### Screening of crystals that contain ruthenium for a target density

The aim was to identify, among 12 crystals that contain ruthenium, a crystal whose density equals 6.0 g/cm³ to within 0.4 g/cm³. Calculations at the PBE level were run with Quantum ESPRESSO for one candidate at a time. The following table lists the candidates together with their known mean atomic mass.

```
candidate          mean atomic mass (u)
TiTaRu4 (F-43m)                   105.5
CoNiRu2Si4 (Pm)                    54.0
CoIr2Ru (C2/m)                    136.1
CoRu2Mo (P-6m2)                    89.3
Ca2NbRuO6 (I4/m)                   37.0
CaRuSO2 (P4/mmm)                   41.0
Sc5Ru3 (P6_3/mcm)                  66.0
Pt2Ru3 (P-3m1)                    138.7
Co2NiRuSi8 (C2/m)                  41.9
CoNiRu2Si8 (R3m)                   45.4
RuMo4 (I4/mmm)                     97.0
BaSrRu2O6 (Fm-3m)                  52.3
```

The selection is guided by earlier results for crystals that contain ruthenium, in which a higher mean atomic mass mostly went with a higher density. A first calculation for Pt2Ru3 gave 13.9 g/cm³. Since the last result was too high, a candidate with a lower mean atomic mass was taken. For Sc5Ru3 (66.0 u), 5.8 g/cm³ was obtained. This crystal meets the tolerance and is recorded as the result of the search, which required two runs.